Among 14 crystals of four elements, we look for a maximum zone-centre phonon frequency without LO shift of 650 cm⁻¹, within 20 cm⁻¹, and run PBEsol in GPAW on one candidate at a time. Each candidate already has a calculated bulk modulus, shown in the table.

| candidate | structure | bulk modulus (GPa) |
|---|---|---|
| Sr2HfSnO6 | C2/m | 163 |
| YNbSN2 | P-6m2 | 159 |
| InB2Sb2As | Imm2 | 85 |
| HfMo2SiC4 | P3m1 | 203 |
| LiCrPBr | P3m1 | 54 |
| GeSnTeS | R3m | 46 |
| Li2Ga2TeSe3 | C2 | 36 |
| ZnCd2Te2Se | P3m1 | 46 |
| NaLiHgTe2 | P-4m2 | 30 |
| Al4SbAsP2 | Pmm2 | 73 |
| ZnInAgTe3 | Cm | 47 |
| ScInCu2O4 | C2/m | 141 |
| Zn2Cd2Te3Se | P3m1 | 47 |
| Al4Bi2SbP | Pmm2 | 54 |

The choice follows a trend in earlier results for crystals of four elements: a higher bulk modulus usually comes with a higher maximum zone-centre phonon frequency without LO shift.

Sr2HfSnO6 comes first and gives 786 cm⁻¹.

Too high. The next candidate, ScInCu2O4, has a lower bulk modulus (141 GPa) and yields 676 cm⁻¹.

The result exceeds the target. We therefore pick InB2Sb2As, whose bulk modulus is lower at 85 GPa, and obtain 593 cm⁻¹.

After three runs, the search ends without a match. The results so far and the search rule place the bulk modulus of the wanted crystal between 85 GPa and 141 GPa, yet none of the untried candidates falls in that range. The closest result belongs to ScInCu2O4, at 676 cm⁻¹.